So we have 11 crystals of space group P-4m2 to pick from. Target effective electron mass: 0.45 mₑ, tolerance 0.03 mₑ. Calculations are r2SCAN in GPAW, one crystal at a time.

We already know the band gap of each candidate from earlier calculations. Here they are.

| candidate | band gap (eV) |
|---|---|
| CsTl3Sn2Cl12 | 3.014 |
| Zr3HfS8 | 1.192 |
| ZnCdO2 | 0.341 |
| Zr3HfO8 | 4.731 |
| CsKMgS2 | 2.510 |
| AlInSbP | 0.571 |
| Al2BiAs | 0.580 |
| CsKMgTe2 | 1.805 |
| CsKMgSe2 | 2.050 |
| Zn3HgSe4 | 1.000 |
| Y3AgAs2Te2 | 1.296 |

We look at earlier results for crystals of space group P-4m2. Those with a larger band gap mostly show a larger effective electron mass. So we choose with that in mind. We start with AlInSbP. Its effective electron mass comes out at 0.10 mₑ. The value is too low, so we move to a larger band gap. We take CsKMgSe2 (2.050 eV) and get 0.32 mₑ. Draw a straight line through the last two results. Target at a band gap of about 2.924 eV. So we take CsTl3Sn2Cl12, whose band gap is 3.014 eV. That gives 0.52 mₑ. A linear estimate from the last two results says: band gap near 2.677 eV. The nearest candidate left is CsKMgS2, with 2.510 eV. Result: 0.44 mₑ. That matches 0.45 mₑ. This is the one. It took four runs.